## Finding the pressure that gives Ga3AlAs4 (P-43m) a chosen density

Problem: find the pressure for which the calculated density of Ga3AlAs4 (P-43m) lies within 0.020 g/cm³ of 4.992 g/cm³. Method: rSCAN, in VASP. Only the following settings are available for runs: 0, 2, 4 and 6 GPa.

We begin at 0 GPa and obtain 4.861 g/cm³. Because pressure raises the density, a result that is too low points toward 2 GPa. Running at 2 GPa, we obtain 4.997 g/cm³. We have reached the target of 4.992 g/cm³ within the tolerance, which ends the search. Interpolated between the runs, the value would equal 4.992 g/cm³ at roughly 1.93 GPa.